The goal is a strain normal to the plane of -1.506 % for HfTi2WSi4 (Pm), within 0.300 %. The setting varied is the biaxial strain in the (001) plane. Calculations use PBEsol in VASP. The available settings are limited to -3, -1.5, +1.5 and +3 %.

A first calculation is made at -1.5 %. It returns 1.543 %. The value so far is too high. Since a crystal that is stretched in a plane usually gets thinner across it, the next setting is taken from the side this points to. That setting is +1.5 %. It gives -1.394 %. The result is close enough to the target. The search finishes after two runs.